### Finding a target band gap among crystals that contain germanium

Candidates are 13 crystals that contain germanium. Want band gap at 4.431 eV, within 0.090 eV. PBE in Quantum ESPRESSO, one at a time. Before these runs, all structures were relaxed with r2SCAN. Mean atomic mass for all candidates, known beforehand:

| candidate | mean atomic mass (u) |
|---|---|
| SiGePb2O8 (I-4) | 53.6 |
| ZnGeAs2 (I-42d) | 72.0 |
| LaPd2Ge2 (I4/mmm) | 99.4 |
| Ge2Sn6Te2Se5S (Pm) | 96.2 |
| Si2GeSn (Cm) | 61.9 |
| SiGeO4 (P1) | 27.5 |
| TaVGe4 (Pmc2_1) | 87.1 |
| Mg4SiGe (P4/nmm) | 33.0 |
| W2Si3Ge (I4_1md) | 87.4 |
| Si3Ge (Cmcm) | 39.2 |
| SiGe (P-6m2) | 50.4 |
| SiGeSn3 (Pm) | 91.4 |
| Ge3N4 (P6_3/m) | 39.1 |

For crystals that contain germanium, a higher mean atomic mass mostly goes with a smaller band gap. That is from earlier results. We use it to pick the next candidate.

First calculation, Si2GeSn: 0.000 eV.

Under target, so lower mean atomic mass next. Candidate SiGeO4, mean atomic mass 27.5 u. Result: 4.430 eV.

That matches the target of 4.431 eV. This is the crystal we looked for.